Which of 14 crystals of space group R32 has a band gap of 2.378 eV, within 0.200 eV? The band gap is calculated with r2SCAN in the unnamed code, one candidate at a time. Values of the volume per atom from earlier calculations are given below for all candidates.

| candidate | volume per atom (Å³) |
|---|---|
| LaSc2BiO6 | 13.20 |
| TaNb2C3 | 11.56 |
| In5Au6Bi | 22.91 |
| Sc4S3O3 | 15.91 |
| GaInTe3 | 30.35 |
| LaYO3 | 16.03 |
| LaTiAl2O6 | 10.20 |
| KLiTa2O6 | 12.02 |
| AlGaO3 | 9.07 |
| YAl2BiO6 | 10.44 |
| LaYGa2O6 | 11.40 |
| Al5Mo | 15.14 |
| Ag5Sn | 18.23 |
| SrZrAl2O6 | 10.22 |

The choice is guided by earlier results for crystals of space group R32. In these, a larger volume per atom mostly accompanies a smaller band gap.

Sc4S3O3 is calculated first and gives a band gap of 1.718 eV.

This is too low, so a crystal with a smaller volume per atom is next: LaSc2BiO6, with 13.20 Å³. It gives 2.249 eV.

This crystal is the one sought, and the search ends.